We want to find the pressure that brings the volume per atom of ZnCd4HgS6 (Cm) to 25.3 Å³, give or take 0.1 Å³, using SevenNet-0 in SevenNet 0.13.0. Runs can be done at 0, 1, 2, 3 and 4 GPa, but not at any setting in between or beyond.

A first calculation at 3 GPa yields 24.1 Å³. Physics helps here: pressure lowers the volume per atom. As the current value is too low, we move to 2 GPa. The result is 24.5 Å³. From a straight line through the two latest results, the target should be reached at about 0.0 GPa. Running at 0 GPa, the nearest option, gives 25.3 Å³. That meets the target: at 0 GPa the result is 25.3 Å³, after three runs in total.